### Finding the biaxial strain in the (001) plane that gives Sr2Sb2S3O2 (C2/m) a chosen volume per atom

For Sr2Sb2S3O2 (C2/m), we look for the biaxial strain in the (001) plane at which the volume per atom comes to 21.01 Å³, within 0.07 Å³. Each run is a calculation with PBEsol in VASP. Calculations are available only at the following settings: -2.4, -1.2, 0, +1.2 and +2.4 %.

Our starting point is +1.2 %, which gives 21.69 Å³. The value so far is too high. Since stretching a crystal usually gives it more volume, the next setting should lie on the side this indicates, so we try -1.2 %. It gives 20.97 Å³. The search therefore ends after two runs, since the result is within the tolerance.